**Which of the crystals of space group P-4m2 has the wanted volume per atom**

The task is to find, among 14 crystals of space group P-4m2, a crystal with a volume per atom of 21.460 Å³. The tolerance is 0.700 Å³. The calculations use LDA in SIESTA, one candidate at a time.

For every candidate, the mean atomic mass is known beforehand. The following table gives it.

| candidate | mean atomic mass (u) |
|---|---|
| ZrGeO4 | 38 |
| CdPbS2 | 96 |
| SrHfBi4Sb2 | 168 |
| Mg2SeS | 40 |
| SnSO | 56 |
| Ge3Pb | 106 |
| B2AsP | 32 |
| ZrHfS4 | 66 |
| In2AsP | 84 |
| CdZnS2 | 60 |
| In2AsN | 80 |
| Al2Ni2CuPt | 72 |
| GaInP2 | 62 |
| CdCuO2 | 52 |

For crystals of space group P-4m2, earlier results link mean atomic mass and volume per atom. When the mean atomic mass is higher, the volume per atom is mostly larger as well. This guides the search. We start with ZrGeO4. The calculation gives 10.348 Å³. This result is too low. A crystal with a higher mean atomic mass is tried next. That is CdPbS2, with a mean atomic mass of 96 u. It gives 29.000 Å³. Drawing a straight line through the two latest results gives a mean atomic mass of about 73 u. The nearest candidate left is Al2Ni2CuPt, with a mean atomic mass of 72 u. Its result is 14.635 Å³. A linear estimate suggests a mean atomic mass of about 83 u. No remaining candidate is closer to this than In2AsP, at 84 u. The calculation gives 26.452 Å³. A linear estimate from the last two results points to a mean atomic mass of about 79 u. The closest remaining candidate is In2AsN, with 80 u. Its result is 20.933 Å³. This crystal meets the target within the tolerance. No further candidates are needed.